### Adjustment of thickness of a film with (001) faces to reach a prescribed minimum direct gap for KF (rock salt)

At which thickness of a film with (001) faces does the minimum direct gap of KF (rock salt) come to 5.27 eV, within 0.01 eV? This is answered by PBE+D3 calculations carried out in CP2K 2026.2. The settings available for runs are limited to 5.4, 8.1, 10.8 and 13.5 Å.

The first run, at 8.1 Å, gives 5.23 eV.

Since the result is too low and one run does not show the direction, 13.5 Å is tried next. The result is 5.29 eV.

Since the target falls between the values at 8.1 Å and 13.5 Å, a run at 10.8 Å follows, yielding 5.27 eV.

This is within the tolerance, and the search ends.